This search looks for the biaxial strain in the (010) plane giving SiCO4 (P2) a minimum direct gap of 6.564 eV, with a tolerance of 0.006 eV. Each run is a PBEsol calculation in VASP 6.6.1. Runs can only be done at -3.6, -2.4, -1.2 and 0 %. Nothing in between is available.

First run at -3.6 %: 6.617 eV. Value too high on the first run, at the limit of the range. With only one side left to try, -2.4 % is the obvious next step. It returns 6.611 eV. That step helped but fell short, and the next run goes on to -1.2 %. Result: 6.566 eV. That is within the tolerance of the target, so the search stops here after three runs.